Which of 10 films that contain aluminium has an ionisation energy of 5.360 eV, within 0.070 eV? The ionisation energy is calculated with PBEsol in CP2K 2026.2, one candidate at a time. The table below lists the mean nearest-neighbour distance for each candidate, as obtained in earlier calculations.

```
candidate          crystal structure    film  mean nearest-neighbour distance (Å)
LiAlBr4(100)                    Cmmm  12.6 Å                               2.4709
VAlO4(100)                     I-4m2   7.4 Å                               1.7615
AlN(0001)                   P6_3/mmc   6.3 Å                               1.9159
AlInSbP(11-20)                  P3m1   6.4 Å                               2.5119
Al2O3(0001)                     R-3c  10.8 Å                               1.8164
Al2GaIn2P5(11-20)                R3m   4.0 Å                               2.3489
AlIn2As2P(010)                  Imm2   6.2 Å                               2.5345
AlAs(11-20)                 wurtzite   8.1 Å                               2.4480
TaAlO4(001)                     P2/c   4.9 Å                               1.8327
YAl2N3(10-10)                  P-3m1  13.4 Å                               1.9491
```

Among films that contain aluminium, earlier results indicate that a larger mean nearest-neighbour distance mostly goes with a lower ionisation energy. The choice of candidates was guided by this. For Al2GaIn2P5(11-20), taken first, the ionisation energy is found to be 5.774 eV. To bring the value down, AlAs(11-20) is calculated (mean nearest-neighbour distance 2.4480 Å, larger): 5.399 eV. With this result the search ends, since this crystal is the one being looked for.